Which biaxial strain in the (001) plane gives K2NiO2 (I4/mmm) a volume per atom of 20.165 Å³, within 0.050 Å³? We address this with PW91 calculations in SIESTA. Calculations are available only at -3.6, -2.4, -1.2 and 0 %.

At -2.4 %, the first calculation yields 19.492 Å³. The result to date is too low. The next step follows from the fact that stretching a crystal usually gives it more volume. Setting 0 % gives 20.189 Å³. The search is complete after two runs, as this result lies within the tolerance. Between the runs, interpolation gives about -0.08 % for exactly 20.165 Å³.